GaSe (R3m): the biaxial strain in the (0001) plane that gives a wanted minimum direct gap

At which biaxial strain in the (0001) plane does the minimum direct gap of GaSe (R3m) reach 0.585 eV, within 0.050 eV? Calculations with PBE+D3(BJ) in GPAW 26.7.0 answer this. We can run at -2, -1, 0, +1 and +2 % and at no other setting.

The first run, at +2 %, gives 0.327 eV. Since the first run was already at an end of the range and came out too low, all remaining settings lie on one side. +1 % is next and gives 0.550 eV. This lies close enough to the target of 0.585 eV, and the search is complete after two runs.